Finding the biaxial strain in the (001) plane that gives Ba2ZrTiO6 (Fm-3m) a target in-plane stress

At which biaxial strain in the (001) plane does the in-plane stress of Ba2ZrTiO6 (Fm-3m) reach -5.89 GPa, within 0.50 GPa? Calculations with rigid-ion Morse in LAMMPS 22 Jul 2025 answer this. Each run must use one of the following settings: -2, -1, +1 and +2 %.

A first run at +2 % yields 4.84 GPa. The value is too high, and more stretching needs more tensile stress. The next setting is therefore +1 %, with a result of 2.56 GPa.

The linear estimate from the last two runs is about -2.7 %. The next run uses the nearest available setting, -2 %, and gives -6.13 GPa. The result lies within the tolerance of the target, and the search stops after three runs.

The following table gives every run in order of execution.

| strain (%) | in-plane stress (GPa) |
|---|---|
| 2 | 4.84 |
| 1 | 2.56 |
| -2 | -6.13 |